This section looks at the mean nearest-neighbour distance of Al2Ru (I4/mmm). We look for the biaxial strain in the (001) plane where it equals 2.6158 Å, within 0.0020 Å. All runs use optB88-vdW in SIESTA 5.4.2. The runs are limited to -1, -0.5, 0, +0.5 and +1 %.

The first result, at 0 %, is 2.6230 Å.

The value so far is too high. We know that stretching a crystal usually moves its atoms apart. So the next run used -0.5 %. It gave 2.6147 Å.

This is within the tolerance, and the search is finished.

To reach exactly 2.6158 Å, interpolation between the runs suggests a setting of about -0.434 %.